Selection among crystals that contain oxygen by minimum direct gap

Among 8 crystals that contain oxygen we look for a crystal whose minimum direct gap is 4.24 eV to within 0.10 eV. Each candidate is calculated separately with r2SCAN+rVV10, using the unnamed code. The structures used here come from an earlier relaxation with PBE+D3(BJ).

The mean atomic mass of each candidate is known beforehand. The values are:

| candidate | mean atomic mass (u) |
|---|---|
| Zn3Pb5O8 (P4mm) | 85 |
| AlBiO3 (R-3) | 57 |
| As2O3 (P2_1/c) | 40 |
| Bi2SeO5 (Aem2) | 72 |
| CrMoO6 (Pm) | 30 |
| TiBiO3 (R-3) | 61 |
| MgSn5O6 (Cm) | 59 |
| Sn2PbO3 (P2_1/m) | 82 |

For crystals that contain oxygen, earlier results suggest that a higher mean atomic mass usually comes with a smaller minimum direct gap, so the choice follows that trend. We start with AlBiO3, which gives 3.59 eV. A candidate with a lower mean atomic mass should bring the value up. The next one is As2O3, whose mean atomic mass is 40 u, and it gives 4.27 eV. With a result this close to 4.24 eV, this crystal is the one looked for, and the search is complete.